Which of 9 crystals that contain germanium has an effective hole mass of 0.445 mₑ, within 0.020 mₑ? The effective hole mass is calculated for one candidate at a time with TASK in GPAW 26.7.0. Relaxation of the crystal structures had been carried out earlier, with rev-vdW-DF2.

For each candidate, the band gap from earlier calculations is given in the table below.

```
candidate,structure,band gap (eV)
ZnGeO2,Cmc2_1,2.3
Ge2SeS,P2_1/c,1.4
Ge2Sn2TeSe3,Pm,1.0
Ge2Sn2Se3S,Pm,1.2
Ge4TeSe2S,Pm,0.9
GeSnO2,Cmc2_1,2.5
Ge5Sn3TeSe7,Pm,1.1
Ge2SeS,P2_1/m,1.5
InGe2BiS5,P3m1,1.3
```

Among crystals that contain germanium, a larger band gap has mostly gone together with a larger effective hole mass in earlier results, and the choice of candidates is guided by this. We start with Ge2Sn2TeSe3, which gives 0.340 mₑ. The value falls short of the target, so we turn to a larger band gap and calculate InGe2BiS5 (1.3 eV), which yields 0.432 mₑ. No further crystals need to be examined, since this one meets the target within the tolerance.